# Search for a specified effective hole mass in crystals of space group C2/m

The aim is to find, among 12 crystals of space group C2/m, one whose effective hole mass equals 1.368 mₑ within 0.100 mₑ. Candidates are calculated one at a time with mBJ, using VASP 6.6.1. The calculations start from structures previously relaxed with PBEsol.

The following table lists the band gap of the candidates, taken from earlier calculations.

| candidate | band gap (eV) |
|---|---|
| AlGaAg2O4 | 1.7 |
| Mn2SeS | 1.2 |
| Y5ScTa2O14 | 4.5 |
| Sc4InN5 | 1.7 |
| La2LuAlO6 | 4.0 |
| LuY5Ta2O14 | 4.5 |
| SnSiO4 | 3.9 |
| HfGe3O8 | 3.8 |
| Y6ScAlN8 | 1.1 |
| Al2O3 | 6.5 |
| TiGe3O8 | 3.2 |
| Ge3SnO8 | 3.1 |

Among crystals of space group C2/m, a larger band gap mostly goes with a larger effective hole mass, according to earlier results. The search uses this trend. TiGe3O8 is calculated first and gives an effective hole mass of 1.661 mₑ. This is above the target, so a crystal with a smaller band gap is next: Ge3SnO8, with 3.1 eV. It gives 1.614 mₑ. To lower the result, we select AlGaAg2O4, with a smaller band gap of 1.7 eV. Its value is 1.299 mₑ. This crystal meets the target, and no further candidates are examined.